Searching among crystals that contain palladium for a chosen phonon-limited hole mobility at 300 K

Which of 8 crystals that contain palladium has a phonon-limited hole mobility at 300 K of 90.35 cm²/(V s), within 20.00 cm²/(V s)? To answer this, the phonon-limited hole mobility at 300 K of one candidate after another is calculated with r2SCAN in VASP. For the mobility, the bands were fitted to HSE06 in VASP, and the electron–phonon couplings come from a GGA in Quantum ESPRESSO. The table below gives the effective hole mass of each candidate, taken from earlier calculations.

```
candidate	structure	hole mass (mₑ)
LiHfAlPd	F-43m	0.597
LiTiAlPd	F-43m	1.052
TiPdGe	half-Heusler	0.769
HfPdGe	half-Heusler	0.400
LiZrAlPd	F-43m	0.765
ScPdP	half-Heusler	0.216
ScPdSb	half-Heusler	0.266
ZrPdGe	half-Heusler	0.469
```

Previous work on crystals that contain palladium indicates that a larger effective hole mass usually accompanies a lower phonon-limited hole mobility at 300 K. This relation helps decide which candidate to try next. The first candidate is ScPdP, and its phonon-limited hole mobility at 300 K comes out as 710.68 cm²/(V s). The result lies above the target, so the next choice is TiPdGe, with a larger effective hole mass of 0.769 mₑ. This gives 69.71 cm²/(V s). Joining the last two results with a straight line points to an effective hole mass of about 0.751 mₑ. Among those still untried, LiZrAlPd (0.765 mₑ) is nearest, and its result is 77.45 cm²/(V s). This crystal meets the requirement, and the search is complete after three runs.